Question: for which pressure is the Fermi velocity of MgAuSn (half-Heusler) equal to 10.716 ×10⁵ m/s, within 0.020 ×10⁵ m/s? I settle it with calculations at the PBE+D3(BJ) level in CP2K 2026.2. I can only carry out calculations at 0, 1.5, 3, 4.5 and 6 GPa and at no other setting.

Starting at 0 GPa, I get 10.583 ×10⁵ m/s. Starting from the extreme setting gave a value that is too low, so I move inward to 3 GPa. The result is 10.842 ×10⁵ m/s. A linear estimate from the last two runs puts the target at about 1.5 GPa. I use the nearest setting, 1.5 GPa, and obtain 10.726 ×10⁵ m/s. With this I have met the target of 10.716 ×10⁵ m/s after three runs.